The volume per atom of Y3BiSe2O4 (Amm2) should reach 17.68 Å³, within 0.03 Å³. The biaxial strain in the (010) plane needed for this is found from r2SCAN calculations in VASP. Calculations are available only at the following settings: -1, -0.5, 0, +0.5 and +1 %.

The search begins at +1 %, with a result of 18.09 Å³.
It is known that stretching a crystal usually gives it more volume. As the value is too high, the search moves to 0 % and obtains 17.82 Å³.
A linear estimate from the last two runs points to about −0.52 %. The closest setting available is −0.5 %, which gives 17.69 Å³.
The target of 17.68 Å³ is thus met within the tolerance, and the search stops here.